**GaInAs2 (R3m): determination of the biaxial strain in the (0001) plane that yields a target volume per atom**

For GaInAs2 (R3m), the biaxial strain in the (0001) plane is varied until the volume per atom comes within 0.1 Å³ of 27.3 Å³, with each setting calculated in UPET at the PET-OMat-S level. No setting other than -1.2, 0, +1.2 and +2.4 % can be used in a run.

The search is started at 0 %, where 26.8 Å³ is found.

The next setting is +1.2 %, since the value so far is too low and stretching a crystal usually gives it more volume. The run with +1.2 % returns 27.3 Å³.

This is within the tolerance around the target of 27.3 Å³, and the search is ended after two runs.